Screening crystals of three elements for a target band gap

Using PW91 in VASP, I calculate the band gap of 8 crystals of three elements one at a time until one reaches 1.009 eV within 0.040 eV. The geometries come from a prior relaxation carried out with PBE+D3(BJ).

The table below lists the mean atomic mass of each candidate, which is already known.

```
candidate        mean atomic mass (u)
VSnS4 (C2/m)                     49.6
VPt3Se8 (P-3m1)                 105.7
Hf2TiSe6 (R-3)                   97.6
HfTeSe (P3m1)                   128.4
ZrHfS6 (Pm)                      57.8
MoSeS (R3m)                      69.0
TiBr2F2 (Cmmm)                   49.1
TiCl2F2 (Cmmm)                   31.4
```

For crystals of three elements, earlier results link a higher mean atomic mass to a lower value of band gap in most cases. I pick candidates with this in mind.

The search begins with HfTeSe. Its band gap is 0.000 eV. The result is below the target. Next is ZrHfS6, with a lower mean atomic mass of 57.8 u, which gives 1.018 eV. The search ends with ZrHfS6, which gives 1.018 eV. I needed two runs.